Using VASP with r2SCAN, we looked for the pressure at which Al3Cu4Ru3 (Pm) attains a lattice parameter c of 6.434 Å, accepting results within 0.007 Å. Runs are available at 0, 2.5, 5 and 10 GPa and at no other settings.

At 0 GPa, the starting point, the result is 6.518 Å. The value so far is too high. Since pressure usually shortens the lattice parameters, the next run moved to 2.5 GPa, which gave 6.471 Å. The linear estimate based on the last two runs is about 4.5 GPa. Running at 5 GPa, the nearest setting on offer, gives 6.434 Å. This meets the target of 6.434 Å within the tolerance, which concludes the search.